The aim is the biaxial strain in the (010) plane at which ScInSi2O7 (C2) has an in-plane stress of -4.99 GPa, within 0.50 GPa. Runs with SevenNet-l3i5 in SevenNet are used to find it. Runs are available only at -2, -1, +1 and +2 %.

The first run, at +2 %, gives 4.68 GPa. It is known that more stretching needs more tensile stress. The value so far being too high, +1 % was chosen next and gave 2.37 GPa. By a straight line through the two latest values, the target lies at about -2.2 %. At -2 %, the nearest setting, the result is -4.79 GPa. The target of -4.99 GPa is met within the tolerance, and the search is complete.